## Exercise: the strain along [110] under uniaxial stress that gives RbF (rock salt) a chosen volume per atom

Find the strain along [110] under uniaxial stress at which RbF (rock salt) has a volume per atom of 22.838 Å³, within 0.020 Å³. The runs use PET-OMat-S+D3(BJ) in UPET 0.3.1. The search is restricted to -2, -1, 0, +1 and +2 %, since no other settings can be run.

The first run, at 0 %, gives 22.759 Å³. Because stretching a crystal usually gives it more volume, a result that is too low calls for +1 % next. It gives 22.840 Å³. Close enough to 22.838 Å³, within the tolerance. Done. An interpolation between the runs gives about +0.98 % for exactly 22.838 Å³.